Among 13 crystals that contain fluorine, I looked for one with a Debye temperature of 451 K, give or take 10 K. Each candidate was calculated separately with PET-MAD-S 1.6 in UPET 0.3.1.

From earlier calculations we already know the mean nearest-neighbour distance of every candidate:

```
candidate           mean nearest-neighbour distance (Å)
Mg2CuAuF6 (Fm-3m)                                 2.109
Na4HF3 (Pm-3m)                                    2.310
HfNF (P-1)                                        2.057
Sc2In2P3F3 (C2)                                   2.268
CsRbF2 (P4/mmm)                                   2.921
CaPbF4 (R-3m)                                     2.402
TlSbF8 (Amm2)                                     1.988
NaAgF2 (R-3m)                                     2.327
CaSiF6 (Fm-3m)                                    1.762
Ba2HI2F (P-4m2)                                   2.997
Cs2LiGaH4F2 (C2/m)                                2.056
KWN2F (P4/mmm)                                    2.163
BaCdBiF (P4/nmm)                                  2.834
```

Among crystals that contain fluorine, the earlier data show mean nearest-neighbour distance and Debye temperature mostly moving in opposite directions: a larger mean nearest-neighbour distance usually means a lower Debye temperature. The choice of candidates follows that.

First up: CaPbF4, with a Debye temperature of 302 K.

The value falls short, so the search moves to a smaller mean nearest-neighbour distance. TlSbF8, with 1.988 Å, comes out at 235 K.

TlSbF8 went in the opposite direction to what the mean nearest-neighbour distance suggested, so the mean nearest-neighbour distance is only a rough guide. Since the result is below the target, I picked a crystal with a smaller mean nearest-neighbour distance, CaSiF6 with 1.762 Å, and got 454 K.

This crystal fits 451 K, which means the search is over after three runs.